A series of PBE calculations with FLEUR was used to identify the biaxial strain in the (001) plane at which the minimum direct gap of GaP (zinc blende) comes to 1.71 eV, within 0.03 eV. Structural relaxation had been carried out beforehand using PBEsol. Calculations are available only at the following settings: -1.6, -0.8, 0, +0.8 and +1.6 %.

An initial calculation at 0 % yields 1.90 eV.

This is too high, and since the direction of change is not yet known, a second run was made at +1.6 %. It gives 1.64 eV.

A linear estimate from the last two results places the target near +1.17 %. At the closest available setting, +0.8 %, we obtain 1.77 eV.

Neither +0.8 % nor +1.6 %, although adjacent and bracketing the target of 1.71 eV, yields a result within the tolerance. The closest is obtained with +0.8 %, at 1.77 eV. A linear estimate between the two results gives about +1.17 % for the point at which the target would be met.